For CuSn (NiAs type), we look for the share of Cu replaced by Au that gives a mean nearest-neighbour distance of 2.629 Å within 0.008 Å, using PBE calculations in GPAW 26.7.0. The setup permits runs at 0, 25, 50, 75 and 100 %. No intermediate or further settings enter the calculation.

We begin with a run at 75 %. It gives 2.769 Å. The result exceeds the target. We test 25 % to learn which way the value moves and get 2.653 Å.

The value moves toward the target but falls short, so we go further, to 0 %, and obtain 2.634 Å. With this result inside the tolerance around the target of 2.629 Å, the search concludes after three runs.